Question: at which biaxial strain in the (0001) plane does the volume per atom of Si3GeSnC3 (P3m1) reach 14.211 Å³, within 0.050 Å³? Answered by calculations with PET-OMAD-S in UPET. Available settings for the runs: -1.5, 0, +1.5 and +3 %. No other values can be run.

First run at 0 %: 13.905 Å³. Value too low at this point. Because stretching a crystal usually gives it more volume, the correction points toward +3 %. Run at +3 %: 14.535 Å³. The last two runs, joined by a straight line, put the target near +1.5 %. At +1.5 %, the nearest setting, the result is 14.207 Å³. The target was 14.211 Å³, and this result is within tolerance. Done.